This entry records a search for the pressure that brings the change in volume per atom of Zr3Fe4Sb2 (P-62m) to -2.7 %, with a tolerance of 0.1 %. Each run uses PBEsol in GPAW 26.7.0. The settings open to calculation are limited to 1.5, 3, 4.5 and 6 GPa.

The search begins at 3 GPa, which gives -1.8 %. This is too high, and a single run does not show which way to move, so a second run is made at 6 GPa. It gives -3.5 %. A linear estimate from the last two runs puts the target at roughly 4.6 GPa. The closest setting available is 4.5 GPa, and it gives -2.7 %. This meets the target within the tolerance, so the search is complete after three runs.

Below is the full set of runs, listed in the order performed.

```
pressure (GPa)  change in volume (%)
3                               -1.8
6                               -3.5
4.5                             -2.7
```